Crystals that contain indium screened for mean nearest-neighbour distance

The search looks among 11 crystals that contain indium for one with a mean nearest-neighbour distance of 2.010 Å ± 0.030 Å. Candidates are calculated one by one with PET-OMat-S in UPET.

The following table gives the known mean atomic mass of every candidate.

```
candidate     structure  mean atomic mass (u)
Al5InAs6           P31m                  58.3
GaInAg2Te4         Aem2                 113.8
InAgSe2            P3m1                  95.2
AlGaInTe2S2          Pm                  75.8
Mn3In2Re3C2        Pmmm                  97.7
Sr3Zr3In2N2       P-4m2                  79.4
AlIn3As4           Pmm2                  83.9
InAu2BS4            I-4                  81.0
Sc6GaInN8          Immm                  35.4
Ga2In3Sb3As2       Imm2                  99.9
Al3Ga2InN6         P3m1                  34.9
```

Earlier results for crystals that contain indium show that those with a higher mean atomic mass mostly have a larger mean nearest-neighbour distance. This guides the choice of candidates. The first candidate is InAgSe2, with a mean nearest-neighbour distance of 2.620 Å. Since the value is above the target, the next candidate has a lower mean atomic mass: Sc6GaInN8 at 35.4 u, giving 2.233 Å. That is too high, so a crystal with a lower mean atomic mass comes next: Al3Ga2InN6, with a mean atomic mass of 34.9 u. It gives 1.940 Å. No untried candidate has a mean atomic mass between 34.9 u and 35.4 u, the range that the results and the search rule point to. The search therefore ends without a result after three runs. The closest computed value was Al3Ga2InN6's, 1.940 Å.